# Screening crystals that contain gallium by formation energy

This section searches 12 crystals that contain gallium for a formation energy of −0.299 eV/atom within 0.040 eV/atom. Each candidate is calculated in turn with PBEsol in SIESTA. For all candidates, the mean atomic mass is known in advance, as the following table shows.

| candidate | mean atomic mass (u) |
|---|---|
| YGaIn2Te6 (P-6m2) | 115.4 |
| GaIn4As2P3 (I-4m2) | 77.2 |
| Ga4InSb5 (Cm) | 100.3 |
| GaAl3As4 (P-43m) | 56.3 |
| AlGa3PN3 (Cm) | 38.6 |
| Ga3Sb2As (Cmc2_1) | 87.9 |
| NaGaS2 (I-42d) | 39.2 |
| Ga6SbPS4 (C2/m) | 58.3 |
| GaInSeS (Pm) | 73.9 |
| GaIn4Bi3As2 (I-4m2) | 130.6 |
| Sc3Ga2N5 (I4/mmm) | 34.4 |
| Ga3InP4 (P-4m2) | 56.0 |

The choice follows a trend from earlier results for crystals that contain gallium: where the mean atomic mass is higher, the formation energy is mostly higher as well.

The search starts at GaIn4Bi3As2, whose formation energy is −0.009 eV/atom.

This is too high, so we turn to a crystal with a lower mean atomic mass: YGaIn2Te6, with 115.4 u, which gives −0.307 eV/atom.

The value lies within the tolerance, so this is the crystal in question and no further candidates need checking.